**The minimum direct gap of crystals that contain lanthanum and a search for a target value**

This search covers 11 crystals that contain lanthanum. The target minimum direct gap is 1.3 eV, with a tolerance of 0.1 eV. One candidate at a time is calculated with vdW-DF2, using SIESTA. The geometries come from an earlier relaxation with r2SCAN, a separate method. We know the mean atomic mass of each candidate in advance. The table shows these values.

```
candidate            mean atomic mass (u)
La2TaNbO8 (P2)                         57
La2ScAlSe6 (P4/mmm)                    82
LaBi3O8 (Cm)                           74
LaNbO4 (P-4m2)                         49
LaMnPO (P4/nmm)                        60
La2ScAlO6 (P4/mmm)                     45
LaLuO3 (C2/m)                          72
LaAlO3 (R-3c)                          43
La4LuSc3O12 (P-1)                      53
La2ScAlS6 (P4/mmm)                     54
LaSO (Cmce)                            62
```

Earlier results for crystals that contain lanthanum show a pattern. Those with a higher mean atomic mass mostly have a smaller minimum direct gap. This guides our choice among them.

First, LaSO is calculated. Its minimum direct gap is 2.1 eV.

The value lies above the target. So the next candidate should have a higher mean atomic mass. We take LaLuO3, whose mean atomic mass is 72 u. The result is 4.0 eV.

The value for LaLuO3 went away from the target. This contradicts the rule of thumb. The mean atomic mass is only part of the picture. The search goes on from here. Since the result is too high, the next candidate has a higher mean atomic mass. It is La2ScAlSe6, whose mean atomic mass is 82 u. The calculation gives 0.9 eV.

This is below the target. A lower mean atomic mass should help. LaBi3O8 has a mean atomic mass of 74 u, and its result is 1.2 eV.

This value is close enough to 1.3 eV. The search is complete after four runs.